## Looking among crystals that contain yttrium for one with a given formation energy

Among 10 crystals that contain yttrium, which one reaches a formation energy of −1.0795 eV/atom, within 0.0900 eV/atom? Candidates are calculated one by one with PBE in SIESTA 5.4.2. Each candidate's mean atomic mass is already available and listed here.

| candidate | mean atomic mass (u) |
|---|---|
| Na2YTe2F (Cmmm) | 68.2 |
| Y2SbTe2S (P-3m1) | 97.8 |
| YMnS3 (P6_3/mmc) | 48.0 |
| RbYV2O6 (P4/mmm) | 37.2 |
| Y2MgTiS6 (P-6m2) | 44.2 |
| YAlGa2O6 (R3) | 35.1 |
| CsY2AsC (P4mm) | 79.5 |
| Y2Pt2BiSb (R3m) | 149.8 |
| LiYZn6P5 (I4mm) | 49.5 |
| YAl6Cu6 (Immm) | 48.6 |

The choice is guided by a trend seen in earlier results for crystals that contain yttrium: a higher mean atomic mass mostly goes with a higher formation energy.

Starting with Y2MgTiS6, the result is −1.6422 eV/atom. That is too low, so a crystal with a higher mean atomic mass comes next: Na2YTe2F, whose mean atomic mass is 68.2 u. It gives −1.7187 eV/atom. Here Na2YTe2F breaks the rule of thumb, moving away from the target, so more than mean atomic mass matters. With the last result too low, Y2SbTe2S follows (mean atomic mass 97.8 u, which is higher), and it gives −1.0967 eV/atom. This crystal matches −1.0795 eV/atom within tolerance, which ends the search.